## Steering the ionisation energy of V2MoSiO10 (single layer) with the strain along the line at right angles to a shortest lattice vector under uniaxial stress

At what strain along the line at right angles to a shortest lattice vector under uniaxial stress does the ionisation energy of V2MoSiO10 (single layer) reach 8.297 eV, within 0.005 eV? Calculations with PBEsol in Quantum ESPRESSO 7.5 answer the question. Runs were possible at a fixed set of values, namely 0, +0.75, +1.5 and +3 %.

At 0 %, the first calculation yields 8.338 eV.

The first result, from an end of the range, was too high. All remaining settings lie on one side of it. The next choice is +0.75 %. That run returns 8.314 eV.

Drawing a straight line through the last two results points to about +1.28 %. The closest setting we can use is +1.5 %. It gives 8.287 eV.

The search ends without a match. Settings +0.75 % and +1.5 % are neighbours, and the target of 8.297 eV lies between their results. Neither result is within the tolerance, though. The closer of the two is +1.5 %, at 8.287 eV. A straight line between them would reach the target at about +1.22 %.